**Matching a set band gap across films with (001) faces**

The search covers 16 films with (001) faces. Its aim is a band gap of 5.094 eV, within 0.200 eV. Each step is one calculation with r2SCAN+D3(BJ)-ATM in the unnamed plane-wave code.

Earlier calculations give the mean nearest-neighbour distance of each candidate. The table lists these values.

\begin{tabular}{lrrr}
\hline
candidate & crystal structure & film & mean nearest-neighbour distance (Å) \\
\hline
HfTiN2(001) & Pmmn & 5.3 Å & 2.1255 \\
LaBiO4(001) & C2/c & 4.1 Å & 2.1459 \\
ScN(001) & rock salt & 11.3 Å & 2.1966 \\
CaSO4(001) & Cmcm & 10.5 Å & 1.6163 \\
RuSi(001) & P2\_13 & 7.1 Å & 2.4041 \\
ZrSiO4(001) & – & 13 Å, O at the surface & 1.7282 \\
PdGe(001) & Pnma & 9.3 Å & 2.4878 \\
ThGeO4(001) & I4\_1/a & 14.3 Å & 1.8636 \\
Li2TiF6(001) & P4\_2/mnm & 18.1 Å & 1.8879 \\
Mg4VO5(001) & I4/m & 8.5 Å & 2.0825 \\
HfN(001) & rock salt & 4.5 Å & 2.2243 \\
SiGeN2O(001) & P2\_1 & 19.2 Å & 1.6904 \\
Cs2O(001) & Pnnm & 10.5 Å & 2.8193 \\
YSc2N3(001) & Cmcm & 11.7 Å & 2.2119 \\
SiO2(001) & P4\_2/mnm & 5.4 Å & 1.6643 \\
LaScO3(001) & Pnma & 11.3 Å & 2.1226 \\
\hline
\end{tabular}

The choice of candidate follows a rule for films with (001) faces. In earlier results, a larger mean nearest-neighbour distance mostly came with a smaller band gap. The calculation for Mg4VO5(001) comes first. Its band gap is 0.445 eV. A result that is too low calls for a smaller mean nearest-neighbour distance. The candidate CaSO4(001) has 1.6163 Å. It yields 6.348 eV. The linear estimate from the last two results is a mean nearest-neighbour distance of roughly 1.7153 Å. ZrSiO4(001), with 1.7282 Å, is the closest of those left, and its result is 4.580 eV. The last two results, joined by a straight line, suggest a mean nearest-neighbour distance of about 1.6957 Å. Among those left, SiGeN2O(001) (1.6904 Å) is closest, and it gives 3.283 eV. The calculation for SiGeN2O(001) did not bring the target closer. Clearly the mean nearest-neighbour distance does not decide alone. The search continues. A result that is too low calls for a smaller mean nearest-neighbour distance. The candidate SiO2(001) has 1.6643 Å. It yields 5.197 eV. This result meets the target of 5.094 eV. The search ends with this crystal.